### CdCu2SnO4 (C2/m): solving for the biaxial strain in the (001) plane that yields a given mean nearest-neighbour distance

This search looks for the biaxial strain in the (001) plane that brings the mean nearest-neighbour distance of CdCu2SnO4 (C2/m) to 1.928 Å within 0.001 Å, using MACE 0.3.16 with MACE-MPA-0. The set of settings that can be run is fixed to -1.5, -0.75, 0, +0.75 and +1.5 %.

The first run, at +0.75 %, gives 1.947 Å. The result so far is too high. Since stretching a crystal usually moves its atoms apart, the next run moves to −0.75 %, which gives 1.933 Å. A straight line through the last two runs reaches the target at about −1.29 %. The nearest available setting is −1.5 %, which gives 1.927 Å. Since the value is within the tolerance, the workflow stops at this point.